### Looking through crystals of space group P3m1 for a given longitudinal speed of sound

We look among 10 crystals of space group P3m1 for one with a longitudinal speed of sound of 5.3 km/s, within 0.1 km/s. The longitudinal speed of sound is calculated with MACE-MPA-0 in MACE 0.3.16, one candidate after another. The mean atomic mass of each candidate is already known and is listed in the table below.

| candidate | mean atomic mass (u) |
|---|---|
| Mg4Si3SnN8 | 26 |
| YGaN2 | 47 |
| TaNb3SiC3 | 65 |
| InAuPdSn | 134 |
| Si3GeSn2 | 66 |
| TaNbC2 | 74 |
| NbCo2Cu | 69 |
| HgSiSbN | 91 |
| ScAgSO | 50 |
| NiPdPt | 120 |

For crystals of space group P3m1, earlier results indicate that the longitudinal speed of sound is mostly lower where the mean atomic mass is higher. The choice of candidates follows this trend.

The first candidate is NiPdPt. Its longitudinal speed of sound is 4.6 km/s. Since the value is too low, we choose HgSiSbN, which has a lower mean atomic mass of 91 u. The calculation yields 3.4 km/s. For HgSiSbN the value has moved the wrong way, although the mean atomic mass suggested otherwise. This is a reminder that the mean atomic mass is only a rough guide, and the search continues. We are below the target, so a crystal with a lower mean atomic mass comes next. For YGaN2, with 47 u, the value is 5.3 km/s. This value lies within the tolerance of the target, so this crystal is the one we were looking for.